**TaGe2 (P6_222): share of Ta replaced by Nb for a specified lattice parameter c**

Task: find the share of Ta replaced by Nb at which the lattice parameter c of TaGe2 (P6_222) reaches 6.8127 Å, within 0.0007 Å. Calculations with PBE in GPAW answer this. Runs are possible only at 0, 33.3, 66.7 and 100 %.

The search begins at 0 %, with a result of 6.8023 Å.

The opening run at the end of the available range fell short of the target. With one side excluded, 66.7 % is tried next. It gives 6.8122 Å. The target is met within the tolerance, which ends the search.